Here the goal is a band gap of 0.624 eV for ZnSiN2 (R3m), within 0.020 eV, and the setting to vary is biaxial strain in the (0001) plane. All runs use PBEsol in Quantum ESPRESSO. The available runs are at -2.4, -1.2, 0, +1.2 and +2.4 %, and computing at any other setting was not possible.

First try: 0 %, which gives 0.730 eV. Since the value is too high and a single point gives no direction, I tried -1.2 % next, which gives 0.822 eV.

Based on a straight line through the previous two runs, about +1.4 % should do it. Running at +1.2 %, the nearest option, gives 0.622 eV. That is within tolerance of the target, so the search stops here.